We want the share of O replaced by S at which the refractive index of MgO (rock salt) comes to 2.142, give or take 0.030. Calculations with PBEsol in Quantum ESPRESSO should tell us. The settings available for runs are 0, 25, 50 and 100 %, and only those.

First up is 25 %, giving 1.997. Since the result is too low and a single run gives no direction, we add a run at 100 %, which gives 2.353.

The straight line through the two most recent runs hits the target around 56 %. At 50 %, the nearest available setting, we get 2.152. The search ends here after three runs: 50 % gives 2.152, within tolerance of the target of 2.142.